The aim was a density of 10.169 g/cm³ for TaNb3N4 (R-3m), within 0.010 g/cm³, by adjusting the pressure. All runs were r2SCAN calculations in VASP. I should mention that I'm limited to 0, 2.5, 5 and 7.5 GPa, and runs at any other setting aren't possible.

Starting at 5 GPa, I obtained 10.127 g/cm³. Because pressure raises the density, a value that is too low tells you which side of the range to search. I therefore went to 7.5 GPa and got 10.199 g/cm³. So the search ends without a match. The target, 10.169 g/cm³, falls between the results for the neighbouring settings 5 GPa and 7.5 GPa, and neither is within the tolerance. The closest result is 10.199 g/cm³, for 7.5 GPa. On a straight line between the two, the target would be met at about 6.5 GPa.